# Formation energy as a criterion for choosing among crystals that contain cadmium

The aim is to identify, among 10 crystals that contain cadmium, a crystal with a formation energy within 0.06 eV/atom of -1.86 eV/atom. The formation energy is obtained with PBEsol+D3(BJ) in SIESTA 5.4.2 for a single candidate at a time. For each of the candidates, the volume per atom is already known from previous calculations and is shown below.

```json
[
  {"candidate": "Mg4CdTeS4 (R3m)", "volume per atom (Å³)": 24.5},
  {"candidate": "Mg2ZnCdSe4 (P3m1)", "volume per atom (Å³)": 25.4},
  {"candidate": "BaCdC2O6 (R-3m)", "volume per atom (Å³)": 13.3},
  {"candidate": "ZnCdCl4 (C2/m)", "volume per atom (Å³)": 21.8},
  {"candidate": "ZnCdAsI (P3m1)", "volume per atom (Å³)": 27.7},
  {"candidate": "KCdCO3F (P-6m2)", "volume per atom (Å³)": 13.6},
  {"candidate": "Cd2HgSeS2 (Cm)", "volume per atom (Å³)": 25.0},
  {"candidate": "Cd3HgSe2S2 (Pmm2)", "volume per atom (Å³)": 26.1},
  {"candidate": "Cd3Br4F2 (I4/mmm)", "volume per atom (Å³)": 28.8},
  {"candidate": "ZnCd4Se5 (I-4m2)", "volume per atom (Å³)": 26.7}
]
```

Among crystals that contain cadmium, a larger volume per atom has generally gone together with a higher formation energy in earlier results, and the search makes use of this. For Mg2ZnCdSe4, the first candidate, the calculation yields -0.83 eV/atom. Since the value is too high, BaCdC2O6 is calculated next, its volume per atom (13.3 Å³) being smaller. The result is -1.88 eV/atom. Since this result is within the tolerance, the crystal in question is the one looked for.